Which pressure gives LiInO2 (P4/mmm) the maximum zone-centre phonon frequency without LO shift we want

I ran rev-vdW-DF2 in VASP to find the pressure at which LiInO2 (P4/mmm) reaches a maximum zone-centre phonon frequency without LO shift of 652.36 cm⁻¹. The tolerance was 6.00 cm⁻¹. Any run would have to use one of 0, 5, 10, 15 and 20 GPa.

The first run, at 20 GPa, gives 775.25 cm⁻¹. My first run sat at the very end of the available settings. Its value came out too high. So the search can only move in one direction. I ran 10 GPa next. The result is 721.78 cm⁻¹.

A straight line through the last two runs reaches the target at about -3.0 GPa. The nearest available setting is 0 GPa, which gives 653.61 cm⁻¹. This is close enough to 652.36 cm⁻¹. The search ends after three runs.